Sought: one of 10 crystals that contain cadmium with an elastic constant C11 of 131.5 GPa, within 2.0 GPa. Candidates are calculated one at a time with PBE in VASP. The volume per atom of each candidate, known from earlier calculations, is listed below.

| candidate | structure | volume per atom (Å³) |
|---|---|---|
| MgZn6CdS8 | P-42m | 21.22 |
| Cd4TeSe3 | P-43m | 31.36 |
| MgCd2Se2S | P-3m1 | 21.80 |
| GaCd3N | Pm-3m | 20.14 |
| MgZnCdSe3 | P3m1 | 26.73 |
| BeCdSi2P4 | I-4 | 19.16 |
| MgCd2S3 | P6_3mc | 25.07 |
| Mg2Cd2TeSe3 | P3m1 | 30.08 |
| Cd2SeS | P3m1 | 27.93 |
| Cd3TeSe2 | P-3m1 | 25.32 |

For crystals that contain cadmium, earlier results link a larger volume per atom to a lower elastic constant C11 in most cases. The choice follows this rule. First candidate: MgCd2S3. Its elastic constant C11 comes out as 79.5 GPa. The value lies below the target, so BeCdSi2P4 is chosen for its smaller volume per atom, 19.16 Å³. It yields 131.8 GPa. That is close enough to the target, and this crystal is the one looked for.